Identifying a crystal with a required maximum atomic spin moment among films that contain platinum

This section describes a search among 8 films that contain platinum for a maximum atomic spin moment of 2.79 μB (tolerance 0.07 μB). Candidates were calculated sequentially with PBE in GPAW. All calculations used structures that had been relaxed beforehand with PBEsol. Earlier calculations provide the density of states near the Fermi level for every candidate. These values are collected in the following table.

```
candidate	film	DOS within 0.2 eV of the Fermi level (states/eV per atom)
Fe9Pt5Ru6(111)	11 Å, Ru at the surface	1.34
Fe3Co5Pt2(110)	10 Å, Pt at the surface	0.91
NiPt2(0001)	13 Å, Pt at the surface	1.46
Co3Pd2Pt(11-20)	8 Å, Pt at the surface	1.25
Fe3Pt(111)	11 Å, Fe at the surface	1.23
NiPt2Ir(010)	8 Å, Ni at the surface	1.43
Co2PtIr(001)	9 Å, Pt at the surface	1.46
Co4Pt2Rh3(001)	12 Å, Pt at the surface	1.44
```

Previous results for films that contain platinum show a general tendency for the maximum atomic spin moment to be smaller when the density of states near the Fermi level is higher, and candidates were chosen with this in mind. The first candidate is Co3Pd2Pt(11-20), for which the maximum atomic spin moment comes out at 2.00 μB. This is too low, so a crystal with a lower density of states near the Fermi level was chosen next: Fe3Pt(111), with a density of states near the Fermi level of 1.23 states/eV per atom. It gives 2.78 μB. This is the crystal sought, identified after two runs.